Selecting among crystals with the rock-salt structure by their band gap

The question addressed here is which of 10 crystals with the rock-salt structure reaches a band gap of 1.627 eV, allowing a deviation of 0.200 eV. Candidates were calculated singly with GLLB-SC in GPAW 26.7.0. The crystal structures used here had previously been relaxed with r2SCAN.

For every candidate, the mean atomic mass is known beforehand and given below.

```
candidate,mean atomic mass (u)
BaTe,132.47
PbTe,167.40
RbBr,82.69
NaCl,29.22
NaI,74.95
NaF,20.99
KBr,59.50
NaBr,51.45
SrO,51.81
BaS,84.70
```

The selection is guided by earlier results for crystals with the rock-salt structure: in these, a higher mean atomic mass mostly goes with a smaller band gap.

1. A first calculation on NaBr yields 7.884 eV.
2. To lower the result, a candidate with a higher mean atomic mass is needed. BaTe, at 132.47 u, gives 3.305 eV.
3. The last two results define a straight line. It reaches the target at a mean atomic mass of about 162.16 u. Among those left, PbTe is closest, at 167.40 u, and gives 1.513 eV.

The result falls within the tolerance, so this crystal is the one that was looked for, and the search ends after three runs.